Search among crystals that contain sulfur for a given effective hole mass

Among 12 crystals that contain sulfur, a crystal with an effective hole mass of 0.169 mₑ is sought, within a tolerance of 0.030 mₑ. Each candidate is calculated in turn, with TASK in GPAW. Structural relaxation was carried out separately, with r2SCAN, before the present calculations. From previous calculations, the following values of the minimum direct gap are known for the candidates.

```
candidate       structure  minimum direct gap (eV)
MgCdSeS              Pmm2                      3.3
CdHg2Se2S            Imm2                      0.7
GaAuHg2Se3S            Cm                      0.5
NaIrS2              P-3m1                      1.9
LiIrS2              P-3m1                      1.8
Sc2TeS2              Immm                      1.9
InAsS4                I-4                      3.1
ZrSO         half-Heusler                      2.5
MgAg2SnS4           I-42m                      1.7
ZnCdSeS              P3m1                      2.3
LiMg2InS4           I-42m                      4.4
Mg2InAgS4           I-42m                      3.2
```

Earlier results for crystals that contain sulfur show that those with a larger minimum direct gap mostly have a larger effective hole mass. This trend guides the choice of candidates here.

1. For MgAg2SnS4, the first candidate, the calculation gave 0.636 mₑ.
2. The result exceeds the target. The next candidate is therefore GaAuHg2Se3S, whose minimum direct gap is smaller at 0.5 eV. Its result was 0.156 mₑ.

This identifies the crystal in question, and no further candidates were examined.